# Search for the biaxial strain in the (0001) plane that gives GaIn4Bi5 (R3m) a target density

The search concerns GaIn4Bi5 (R3m): which biaxial strain in the (0001) plane gives a density of 6.87 g/cm³, within 0.01 g/cm³? It is carried out with PBE+D3(BJ) in CP2K. Runs can be performed at the following settings only: 0, +0.75, +1.5 and +2.25 %.

At 0 %, the first result is 6.93 g/cm³. So far the result is too high. It is known that stretching a crystal usually lowers its density. The next setting was therefore +1.5 %, which gave 6.81 g/cm³. A straight line through the two latest results meets the target at about +0.75 %. The setting +0.75 % is taken as nearest and gives 6.87 g/cm³. This result lies within the tolerance, so no further runs are needed. Total: three runs.

A summary of every run is given below, in the order of execution.

| strain (%) | density (g/cm³) |
|---|---|
| 0 | 6.93 |
| 1.5 | 6.81 |
| 0.75 | 6.87 |